## Reaching a set band gap in Al2AsP (R3m) by varying the thickness of a film with (11-20) faces

The question is which thickness of a film with (11-20) faces gives Al2AsP (R3m) a band gap of 2.00 eV, to within 0.05 eV. I answered it with LDA calculations in VASP. The structures were relaxed with PBEsol beforehand. Runs are only available at 3.9, 7.9, 11.8 and 15.8 Å.

Starting at 15.8 Å: 0.99 eV.

11.8 Å comes next, because the first run sat at the limit of the settings and fell short, leaving only one side. It gives 1.00 eV.

That moved the right way but too little. At 7.9 Å I get 1.16 eV.

Correct direction, too small a step. Next run at 3.9 Å: 2.02 eV.

That is close enough, so the search stops after four runs.